For NbTeF2 (P4/mmm) we seek the biaxial strain in the (001) plane that brings its volume per atom to 22.51 Å³, allowing a tolerance of 0.07 Å³. The calculations are run with PBEsol in VASP. The calculations can be carried out only at the following settings: 0, +1.2, +2.4 and +3.6 %.

The opening run is made at 0 %, and it returns 21.98 Å³. It is known that stretching a crystal usually gives it more volume. With the present result too low, that points us towards +1.2 %, and the calculation there gives 22.47 Å³. This meets the target of 22.51 Å³ within the tolerance, and the search ends after two runs.